# Density of AlAgSiTe4 (I-4) versus share of Te replaced by Se: search for a target value

Runs with PET-OMAD-S in UPET 0.3.1 determine at which share of Te replaced by Se the density of AlAgSiTe4 (I-4) comes to 5.40 g/cm³, within 0.03 g/cm³. Runs can be made at 0, 25, 50, 75 and 100 % and at no other settings.

The run at 75 % comes first and gives 4.95 g/cm³. Since the value is too low and one point gives no direction, 100 % is tried next, giving 4.79 g/cm³.

By linear estimate from the last two runs, the target lies at about 5 %. The run at 0 %, the nearest setting available, gives 5.40 g/cm³. With the target of 5.40 g/cm³ met within tolerance, no further run is needed. The search took three runs.